Target: a density of 2.25 g/cm³, within 0.20 g/cm³, among 11 crystals of the ReO3 type. Candidates are computed in turn with PBE in VASP. Already known for all candidates is the mean atomic mass:

| candidate | mean atomic mass (u) |
|---|---|
| AlC3 | 16 |
| WTe3 | 142 |
| ZnBi3 | 173 |
| GaGe3 | 72 |
| W3B | 141 |
| MoH3 | 25 |
| ScF3 | 25 |
| TiBr3 | 72 |
| Si3As | 40 |
| MoP3 | 47 |
| AsH3 | 19 |

Since a higher mean atomic mass has mostly meant a higher density for crystals of the ReO3 type in earlier results, the next candidate is picked by its mean atomic mass. The first candidate, TiBr3, gives 3.54 g/cm³. To come down, the next choice is MoP3, whose mean atomic mass of 47 u is lower. It gives 3.03 g/cm³. This is too high. The next candidate should have a lower mean atomic mass. Si3As, at 40 u, gives 2.28 g/cm³. This crystal is the one the search was looking for.